For Ga3InSb2AsP (Cm), the ionisation energy is to be brought to 4.796 eV, within 0.010 eV, by choice of thickness of a film with (010) faces. Each run is a calculation with PBEsol in the unnamed plane-wave code. Admissible settings: 4.2, 6.3, 8.4 and 10.5 Å. No intermediate values can be computed.

The search begins at 8.4 Å, where the value is 4.838 eV.

The value lies above the target. With only one run, the direction is unknown, so 4.2 Å is tried next. It yields 5.068 eV.

The value moved away from the target. Turning to the other side, to 10.5 Å, gives 4.794 eV.

This meets the target 4.796 eV within the tolerance. The search ends, having taken three runs.